The search covers 8 crystals of two elements. The goal is a shear modulus of 85.02 GPa, within 8.00 GPa. Each candidate is calculated in turn with revPBE in ABINIT 10.8.3.

The candidates and their volumes per atom from earlier calculations are listed in the table.

\begin{tabular}{lrr}
\hline
candidate & structure & volume per atom (Å³) \\
\hline
ZnSe & zinc blende & 24.252 \\
Si3C5 & P-43m & 9.350 \\
MgSe & rock salt & 21.367 \\
AlRh & CsCl type & 13.707 \\
ZnTe & zinc blende & 30.447 \\
AlIr & CsCl type & 13.847 \\
MgO & rock salt & 9.859 \\
SiC3 & P-4m2 & 8.141 \\
\hline
\end{tabular}

Among crystals of two elements, those with a larger volume per atom mostly have a lower shear modulus. Earlier results show this. The search uses it.

1. The search starts with MgSe. The result is 39.25 GPa.
2. The result lies below the target. Next is AlIr, with a smaller volume per atom of 13.847 Å³. It gives 90.56 GPa.

This crystal meets the target of 85.02 GPa. The search stops here.